**Screening crystals of space group Pmm2 for a chosen maximum zone-centre phonon frequency without LO shift**

Among 12 crystals of space group Pmm2, we seek one whose maximum zone-centre phonon frequency without LO shift is 324 cm⁻¹, to within 20 cm⁻¹. Each candidate is calculated in turn with PBE, using VASP 6.6.1. The volume per atom of each candidate is known from earlier calculations and is listed in the following table.

| candidate | volume per atom (Å³) |
|---|---|
| AlInBiP | 29.3 |
| BaMgTi2O6 | 14.3 |
| Al3Ga3AsP5 | 21.3 |
| VWC2 | 10.0 |
| WMoN2 | 10.3 |
| VNi2Si | 11.7 |
| GaTlAsP | 26.0 |
| Zn3CdTeSe3 | 26.5 |
| AlInSbP | 28.0 |
| ZnCdHg2Te4 | 34.8 |
| AlInAsP | 24.8 |
| Si7Sn | 22.1 |

Since earlier results for crystals of space group Pmm2 show that a larger volume per atom mostly accompanies a lower maximum zone-centre phonon frequency without LO shift, we let the volume per atom guide the choice.

Starting with AlInSbP, we obtain 347 cm⁻¹. Since the value is too high, the next candidate should have a larger volume per atom. We choose AlInBiP (29.3 Å³), which gives 331 cm⁻¹. This crystal is therefore the one sought, and the search ends here.